# Finding a crystal with a set effective electron mass among crystals that contain zinc

Among 15 crystals that contain zinc, the aim was an effective electron mass of 0.256 mₑ to within 0.020 mₑ. Each candidate was calculated in turn with GLLB-SC in GPAW 26.7.0. The structures had been relaxed beforehand with PBE. Each candidate's band gap, taken from earlier calculations, is given in the table.

```
candidate          band gap (eV)
Zn5Te3Se2 (Cm)               1.5
Zn2CdSe2S (Cm)               1.9
ZnPbSeS (P3m1)               2.0
MgZnF4 (P-42_1m)             8.4
Zn3CdSe4 (Pmm2)              1.8
Zn3CdS4 (P3m1)               2.8
ZnIn2Se4 (I-42m)             1.8
ZnCd5Se6 (R3)                1.4
ZnCdPb6Se8 (P2/m)            1.1
MgZnO2 (P-4m2)               4.2
ZnCdBi4S8 (I-4)              2.3
ZnCd2Se3 (I-4m2)             1.4
MgZnGeSnN4 (P1)              2.4
Zn3Be3Se2S4 (Cm)             4.5
ZnCdSn2O6 (R3)               2.9
```

Among crystals that contain zinc, earlier results had shown that the effective electron mass was mostly larger where the band gap was larger. We used this to pick candidates.

1. First, MgZnGeSnN4 was calculated and gave 0.186 mₑ.
2. To bring the value up, we picked ZnCdSn2O6, with a larger band gap of 2.9 eV, and obtained 0.230 mₑ.
3. The value fell short of the target, so we moved to a larger band gap and took Zn3Be3Se2S4 (4.5 eV), which gave 0.244 mₑ.

It met the target of 0.256 mₑ, so no further crystals were examined.